Candidates from 10 films that contain scandium are calculated one by one with PBE in Quantum ESPRESSO 7.5 until one has a density of states near the Fermi level of 1.2 states/eV per atom within 0.1 states/eV per atom. Previously calculated mean nearest-neighbour distances of the candidates are given in the table below.

```
candidate        crystal structure                     film  mean nearest-neighbour distance (Å)
ScZr3Si4(100)                 Imm2                    3.8 Å                                 2.58
La3ScIn2(10-10)              P-3m1                    9.6 Å                                 3.24
ScSn2S3(001)                     –   8 Å, Sn at the surface                                 2.67
Sc3TeSe2(110)                    –  12 Å, Te at the surface                                 2.69
Sc2Pb(10-10)              P6_3/mmc                   17.8 Å                                 3.01
ScAuGe(11-20)               P6_3mc                    4.4 Å                                 2.71
ScMnAu4(010)                  C2/m                    7.2 Å                                 2.74
ScTiCN(11-20)                  R3m                    7.8 Å                                 2.09
Sc2Al(11-20)              P6_3/mmc                   12.2 Å                                 2.91
ScIn2S3(001)                     –   8 Å, In at the surface                                 2.65
```

Earlier results for films that contain scandium show that those with a larger mean nearest-neighbour distance mostly have a higher density of states near the Fermi level, which guides the choice.

We start with ScZr3Si4(100), whose density of states near the Fermi level comes out as 1.0 states/eV per atom. Since the result is too low, we turn to a larger mean nearest-neighbour distance and take ScAuGe(11-20) (2.71 Å). It gives 0.4 states/eV per atom. Against the rule of thumb, ScAuGe(11-20) moved the result away from the target. The mean nearest-neighbour distance is evidently not the only factor, and the search goes on. Being too low, the result calls for a larger mean nearest-neighbour distance. La3ScIn2(10-10), with 3.24 Å, gives 1.2 states/eV per atom. It is thus the crystal sought, identified after three runs.